A search over the biaxial strain in the (100) plane for a target density of SiGeN2O (P2_1)

The task is to find the biaxial strain in the (100) plane that brings the density of SiGeN2O (P2_1) to 3.685 g/cm³, within 0.006 g/cm³. Each run is a calculation with PBE in VASP 6.6.1. Calculations are available only at the following settings: -0.75, 0, +0.75 and +1.5 %.

The search starts at +1.5 %, which gives 3.569 g/cm³. So far the result is too low. It is known that stretching a crystal usually lowers its density. The search therefore moves to 0 %. The value there is 3.645 g/cm³. Drawing a straight line through the last two points, we expect the target near -0.79 %. The run at -0.75 %, the nearest setting, gives 3.686 g/cm³. The target of 3.685 g/cm³ is thus met. The search required three runs.